Target formation energy: −0.2776 eV/atom, within 0.0400 eV/atom. Candidates: 10 crystals of space group Cmmm. Calculated one by one, r2SCAN-L, VASP.

Below is the mean nearest-neighbour distance for every candidate, taken from earlier calculations.

| candidate | mean nearest-neighbour distance (Å) |
|---|---|
| AuPd3 | 2.8193 |
| TiTaMo4 | 2.7255 |
| HfTi2N | 2.1146 |
| Co2IrSn3 | 2.6402 |
| Ti2SiGe | 2.5985 |
| Y3ZrN4 | 2.3606 |
| HfMo2N | 2.1500 |
| AuPt3 | 2.8273 |
| Ta2SiGe | 2.5858 |
| VAl | 2.6431 |

Earlier results on crystals of space group Cmmm: mean nearest-neighbour distance and formation energy mostly rise together. A larger mean nearest-neighbour distance usually means a higher formation energy. This guides which candidate to try. Run 1 is TiTaMo4. Its formation energy comes out at −0.1676 eV/atom. The value is too high. With a smaller mean nearest-neighbour distance of 2.6431 Å, VAl is next and gives −0.2804 eV/atom. So this crystal meets the target of −0.2776 eV/atom. Search finished after two runs.